Setting the lattice parameter c of SiGe3 (R3m) by share of Ge replaced by Sn

The target is a lattice parameter c of 6.936 Å for SiGe3 (R3m), within 0.040 Å. I varied the share of Ge replaced by Sn and calculated each setting with vdW-DF-C09 in SIESTA. The settings available to me are 0, 33.3, 66.7, 83.3 and 100 %, and nothing in between.

Starting at 66.7 %, I got 7.483 Å. That lies above the target. A second run at 83.3 % was needed to find the direction. It gives 7.616 Å. Wrong direction. At 33.3 %, on the other side, the result is 7.223 Å. The change went the right way but fell short. Going on to 0 % gives 6.945 Å. That result meets the target within the tolerance. No further runs are needed.